Which of these 11 crystals of space group C2/c has a density of 5.82 g/cm³, within 0.20 g/cm³? Each candidate is calculated in turn, with PBEsol in VASP. For each candidate the mean atomic mass is available in advance:

| candidate | mean atomic mass (u) |
|---|---|
| NaTaGeO5 | 44.6 |
| CaFeSi2O6 | 24.8 |
| MgC2 | 16.1 |
| YScSi2O7 | 27.5 |
| ZrSiGe | 64.0 |
| Zn2Te3O8 | 49.4 |
| BaN2 | 55.1 |
| SiGe | 50.4 |
| Na3I2Cl | 59.7 |
| Hf2CrN3 | 75.2 |
| HfTi2CN2 | 52.4 |

Earlier data on crystals of space group C2/c help here. Those with a higher mean atomic mass tend to have a higher density. So the mean atomic mass points to the next candidate.

First candidate: YScSi2O7, giving 3.72 g/cm³. Too low. Next comes a crystal with a higher mean atomic mass, NaTaGeO5 (44.6 u). Result: 5.73 g/cm³. This is the crystal that was sought.